This search goes through 12 crystals of two elements to find one with a maximum zone-centre phonon frequency without LO shift of 462 cm⁻¹ within 20 cm⁻¹. Candidates are calculated one by one using PBEsol in Quantum ESPRESSO 7.5. From earlier calculations we already know the mean nearest-neighbour distance of every candidate. The values are collected here:

```
candidate   structure  mean nearest-neighbour distance (Å)
GaN          P4_2/mnm                                 1.92
WSi         CsCl type                                 2.62
TlBr        CsCl type                                 3.38
MnPt3      Cu3Au type                                 2.74
Hf2Ag          I4/mmm                                 2.97
CsF         rock salt                                 2.97
W2Mo           I4/mmm                                 2.72
NiCu             R-3m                                 2.47
NaS          P6_3/mmc                                 2.52
RuO2           rutile                                 1.93
Si3Sn           P-4m2                                 2.43
IrSn2        fluorite                                 2.75
```

Earlier results for crystals of two elements show that those with a larger mean nearest-neighbour distance mostly have a lower maximum zone-centre phonon frequency without LO shift. We use this to guide the choice. Our first candidate, MnPt3, gives a maximum zone-centre phonon frequency without LO shift of 212 cm⁻¹. The value is below the target, so we go to a smaller mean nearest-neighbour distance. Si3Sn, with 2.43 Å, gives 454 cm⁻¹. This is the crystal we were looking for, so the search stops here.